Using PBE in GPAW 26.7.0, we searched for the pressure that brings the lattice parameter c of TiSi2O6 (C222) to 5.815 Å, with a tolerance of 0.001 Å. Only the settings 0, 3, 6 and 12 GPa were available for runs, and no values between them have been computed.

At 0 GPa, the first calculation returned 5.874 Å. The value obtained so far was too high, and since pressure usually shortens the lattice parameters, the search moved to 3 GPa, which gave 5.839 Å. A linear estimate from the latest two points places the target at roughly 5.1 GPa, and the run at the nearest setting, 6 GPa, returned 5.815 Å. The result matches the target of 5.815 Å within the tolerance, and with three runs made the search was finished.